Matching the mean nearest-neighbour distance of Al3Pt2 (P-3m1) to a target value through the pressure

At which pressure does the mean nearest-neighbour distance of Al3Pt2 (P-3m1) come to 2.488 Å, within 0.004 Å? This is determined with PBEsol in the unnamed code. No settings other than 0, 5, 10 and 20 GPa were considered in the runs.

At 0 GPa, the first run yields 2.513 Å. The result is too high, and pressure usually brings the atoms closer together. The next setting is therefore 5 GPa, for which 2.489 Å is obtained. This is within the tolerance, and the search is ended.